Target: a density of states near the Fermi level of 1.8 states/eV per atom, give or take 0.1 states/eV per atom. Candidates: 14 crystals of space group P4/mmm. Method: WC in SIESTA, one crystal per run. Before these calculations, the structures had been relaxed with PBEsol. The mean atomic mass of every candidate is already known:

```
candidate  mean atomic mass (u)
Co2Pd                        75
MnFe3Pt2                    102
Ca2TiFeO6                    28
NiCu2Ru                      72
Al4NiCuW2                    75
Al2CuRu                      55
Sr2TiFeO6                    37
Ti4CN3                       31
CoNi                         59
Ba2TiFeO6                    47
Co2Ag                        75
La2AlRuO6                    50
HfTi2PbO6                    58
Fe5Co4Ni                     57
```

Among crystals of space group P4/mmm, a higher mean atomic mass has mostly gone with a higher density of states near the Fermi level in earlier results, so the search uses that.

The first crystal calculated is HfTi2PbO6. Result: 0.3 states/eV per atom. Since that is too low, we pick a crystal with a higher mean atomic mass, namely Co2Pd at 75 u. It gives 1.8 states/eV per atom. That fits, so the search stops with this crystal after two runs.